Target Young's modulus search in crystals with the rock-salt structure

Among 13 crystals with the rock-salt structure, we look for a Young's modulus of 114.95 GPa, to within 20.00 GPa, running vdW-DF-cx in SIESTA 5.4.2 for one candidate after another.

From earlier calculations, each candidate has a known mean nearest-neighbour distance:

<table>
<tr><th>candidate</th><th>mean nearest-neighbour distance (Å)</th></tr>
<tr><td>SnTe</td><td>3.1823</td></tr>
<tr><td>PbS</td><td>2.9813</td></tr>
<tr><td>CaS</td><td>2.8332</td></tr>
<tr><td>TiN</td><td>2.1132</td></tr>
<tr><td>HfN</td><td>2.2598</td></tr>
<tr><td>MgTe</td><td>2.9856</td></tr>
<tr><td>BN</td><td>1.7520</td></tr>
<tr><td>NaBr</td><td>3.0004</td></tr>
<tr><td>CdTe</td><td>3.0221</td></tr>
<tr><td>InAs</td><td>2.8540</td></tr>
<tr><td>LuS</td><td>2.6679</td></tr>
<tr><td>NaF</td><td>2.3562</td></tr>
<tr><td>ScN</td><td>2.2412</td></tr>
</table>

Earlier results for crystals with the rock-salt structure show that those with a larger mean nearest-neighbour distance mostly have a lower Young's modulus. This guides the choice.

A first calculation, for ScN, returns 391.47 GPa. Above target, so the search moves to a larger mean nearest-neighbour distance: CaS at 2.8332 Å gives 104.10 GPa. The search ends here, after two runs: this crystal meets the target, 114.95 GPa.